This section finds the biaxial strain in the (001) plane at which the mean nearest-neighbour distance of Ti3MoSi4 (Pm) comes to 2.42 Å, within 0.01 Å, using calculations with SevenNet-l3i5 in SevenNet 0.13.0. Calculations are available only at -4.5, -3, -1.5 and 0 %.

The first run, at 0 %, gives 2.48 Å. The value found up to this point is too high. Stretching a crystal usually moves its atoms apart, so the search moves to -3 %, where the result is 2.44 Å.

Drawing a straight line through the last two results puts the target near -4.5 %. The run is made at -4.5 %, the nearest available setting, and gives 2.42 Å. That is close enough to the target of 2.42 Å, and the search stops here.